The elastic constant C33 of crystals of four elements and the search for a target value

The aim was to find, among 10 crystals of four elements, a crystal with an elastic constant C33 of 504.19 GPa within 10.00 GPa. Calculations used PET-OMat-S in UPET, one candidate after another.

Earlier calculations provide the mean nearest-neighbour distance for all candidates. The table lists them.

| candidate | mean nearest-neighbour distance (Å) |
|---|---|
| Ni2IrRuSi8 (P4/mmm) | 2.3841 |
| Fe2CuAuAs2 (P-4m2) | 2.5071 |
| Mg4ZnCd3Te8 (R3m) | 2.7861 |
| CuAgIrRu (P4mm) | 2.6592 |
| ScAlIn2N4 (R3m) | 2.2316 |
| MnCdAsCl (R3m) | 2.5535 |
| Ti3Al3RhRu5 (P4mm) | 2.6100 |
| SrZrPI (R3m) | 2.8356 |
| NbCr2MoN2 (P4mm) | 2.0522 |
| BaNa2NCl (P4/mmm) | 2.6510 |

Earlier results for crystals of four elements show that those with a larger mean nearest-neighbour distance mostly have a lower elastic constant C33. We used this to guide the choice.

The first candidate is CuAgIrRu. Its elastic constant C33 is 208.93 GPa.

The value is too low. The next candidate, ScAlIn2N4, has a smaller mean nearest-neighbour distance of 2.2316 Å and gives 387.20 GPa.

The result falls short of the target. NbCr2MoN2, with its smaller mean nearest-neighbour distance of 2.0522 Å, gives 505.90 GPa.

The result lies within the tolerance. This crystal is the one sought for a target of 504.19 GPa, found after three runs.